Among 14 crystals that contain cadmium, which one has a Debye temperature of 159.1 K (within 6.0 K)? We compute candidates singly with WC in SIESTA. The table below lists the known mean atomic mass of each candidate.

```
candidate     structure  mean atomic mass (u)
ZnCd3O4           P-43m                    58
Cd3PbTe4          P-43m                   132
CdHgSeS            P3m1                   106
Cd3TeS2           I-4m2                    88
Cd2PbSe2S         P-3m1                   104
ZnCdSn2Sb4          I-4                   113
MgCdSi2As4          I-4                    62
Cd3BN3           P4/mmm                    56
Zn3CdSeS3          P3m1                    60
Zn3CdO4           P-43m                    47
CdTe        zinc blende                   120
CdTe          rock salt                   120
Ti2CdPb            Pmmm                   104
ZnCdO2           Pmc2_1                    52
```

We let earlier results guide the choice: for crystals that contain cadmium, the Debye temperature is mostly lower where the mean atomic mass is higher.

1. We start with Cd3BN3, which gives 317.5 K.
2. That is too high, so we take a crystal with a higher mean atomic mass: CdTe (zinc blende), with 120 u. It gives 155.2 K.

That matches the target 159.1 K within the tolerance, and the search stops at this crystal after two runs.